We seek, among 15 crystals that contain ruthenium, one whose formation energy is -0.4867 eV/atom within 0.0300 eV/atom, calculating the formation energy of one candidate at a time with PBEsol in GPAW.

Candidates and their known mean atomic mass:

| candidate | structure | mean atomic mass (u) |
|---|---|---|
| Al6Cu2Ru | I4/mmm | 43.34 |
| GaAuRu2 | P4/mmm | 117.21 |
| Pd2IrRuGe2 | P-6m2 | 108.56 |
| CoPdPtRu | Pmmm | 115.38 |
| ZrRuPb2O6 | I4mm | 70.27 |
| RuSe2 | Pa-3 | 86.34 |
| PdRu5SiGe2 | Amm2 | 87.23 |
| Co2NiRuSi8 | P2/m | 41.86 |
| Ru3WGe4 | R3 | 97.20 |
| Ru3MoGe4 | R3 | 86.21 |
| MnAl2Pt4Ru | R-3m | 123.79 |
| CoNiPtRu3 | P4mm | 102.65 |
| Fe3RuPb4 | R3 | 137.18 |
| NiRuGe2 | P2_1/m | 76.26 |
| FeRu | C2/m | 78.46 |

Trend for crystals that contain ruthenium from earlier results: higher mean atomic mass, mostly higher formation energy. The candidates are chosen accordingly.

For GaAuRu2, the first candidate, the formation energy is 0.1250 eV/atom. Too high. Next candidate, lower in mean atomic mass: RuSe2 (86.34 u), with -0.4926 eV/atom. This crystal is the one sought, and the search ends.